Which of 10 crystals of four elements has a band gap of 3.34 eV, within 0.20 eV? We calculate the band gap for one candidate at a time, with HSE06 in VASP 6.6.1. The geometries are those relaxed with r2SCAN, not with the method used for the values.

Each candidate comes with a known mean atomic mass, listed below.

```
candidate   structure  mean atomic mass (u)
YSc3In2N6        Amm2                  44.8
CaSn2PbO6       Fm-3m                  58.1
LaTi2AlO6      Pmn2_1                  35.8
ZnCu2GeTe4       Aem2                  96.9
CsPbI2Br       P4/mmm                 134.8
NaScSe2O6        Pnma                  32.2
KMg2InS4        I-42m                  41.3
Au6SbAsO8         P23                  94.2
MgZrTiO5       Cmc2_1                  30.4
HfSi2GeO8          Pm                  36.3
```

Earlier data on crystals of four elements show a trend. Those with a higher mean atomic mass mostly have a smaller band gap. We let this trend guide the search.

YSc3In2N6 goes first. It gives 1.83 eV.

Too low. MgZrTiO5 has a lower mean atomic mass, 30.4 u. Its result is 5.00 eV.

We draw a straight line through the last two points. It predicts the target near a mean atomic mass of 37.9 u. The closest remaining candidate is HfSi2GeO8 (36.3 u). Its result is 3.71 eV.

Above the target. Next comes KMg2InS4, with a higher mean atomic mass of 41.3 u. It gives 3.40 eV.

This is the crystal we are looking for, so the search ends.